Finding the biaxial strain in the (001) plane at which ZnNi4O5 (Immm) reaches a target volume per atom

Calculations with SevenNet-0 in SevenNet are used to find the biaxial strain in the (001) plane at which the volume per atom of ZnNi4O5 (Immm) equals 9.695 Å³ to within 0.020 Å³. Within this work, runs are possible at 0, +1, +2 and +3 % and at no other settings.

A first run is made at 0 % and gives 9.587 Å³. It is known that stretching a crystal usually gives it more volume. With the present value too low, the next run therefore uses +2 %, which yields 9.793 Å³.

A straight line through the last two runs reaches the target at about +1.0 %. The nearest available setting is +1 %, and it gives 9.689 Å³. Here the tolerance is met, and the search stops after three runs in total.